Among 12 crystals of three elements, we looked for one with a refractive index of 1.43, within 0.07. The refractive index was calculated with PBE in Quantum ESPRESSO 7.5, candidate by candidate.

We started from earlier results. The table gives the band gap for each candidate.

```
candidate,band gap (eV)
CaCN2 (R-3m),3.61
RbZnF3 (cubic perovskite),3.69
ZnGa2Se4 (I-4),1.39
Si3Ge3N8 (P-6),3.02
Ga3BP4 (P-43m),1.10
LiBeBi (P6_3/mmc),0.80
NaHO (P2_1/m),2.82
ScBO3 (R-3c),4.17
LiAlC (P6_3/mmc),1.82
MgZn3Se4 (Pmm2),1.44
Li4HCl3 (Pm-3m),4.79
CaMg3F8 (Immm),6.65
```

We relied on a trend seen in crystals of three elements. Where the band gap was larger, the refractive index was mostly lower. The next candidate was picked on that basis. The search began with CaCN2, which gave 1.83. Too high. The next candidate needed a larger band gap. ScBO3 had 4.17 eV and gave 1.97. This time the rule of thumb failed. ScBO3 was further from the target. So band gap was not all that counted, and we continued. To bring the result down, we take a crystal with a larger band gap, namely Li4HCl3 at 4.79 eV. Its result is 1.76. The result was above the target. We chose CaMg3F8, whose band gap was larger at 6.65 eV. It gave 1.43. This was the crystal we were looking for. The search stopped.